# A search over the biaxial strain in the (11-20) plane for a target mean nearest-neighbour distance of Zn (hcp)

I ask at which biaxial strain in the (11-20) plane the mean nearest-neighbour distance of Zn (hcp) reaches 2.553 Å, within 0.002 Å, and answer this with PBEsol calculations in Quantum ESPRESSO. I could only run calculations at 0, +1.5, +3 and +4.5 %, so the answer is restricted to these settings.

My first run, at 0 %, gives 2.595 Å. My first result, obtained at one limit of the settings, exceeded the target. With only one direction left to explore, I ran +1.5 % next and obtained 2.577 Å. The last two runs, joined by a straight line, put the target at roughly +3.5 %. At +3 %, the nearest available setting, I find 2.565 Å. Drawing a straight line through the two most recent results, I place the target at about +4.5 %. The calculation at +4.5 %, the closest setting available, yields 2.554 Å. This is close enough to 2.553 Å to meet the tolerance, and I stopped there.